At what strain along [0001] under uniaxial stress does the transverse strain of HfSiC2 (P3m1) reach -0.30 % within 0.06 %? Runs with r2SCAN in VASP settle this. Calculations are available only at -2, -1, +1 and +2 %, so the answer must be chosen from these settings.

Starting at -1 % gives 0.33 %. It is known that a crystal that is stretched in one direction usually shrinks across it. The present value is too high, so the search moves to +1 % and obtains -0.31 %.

With this result inside the tolerance, the search stops. Interpolation between the runs puts the exact value of -0.30 % at about +0.97 %.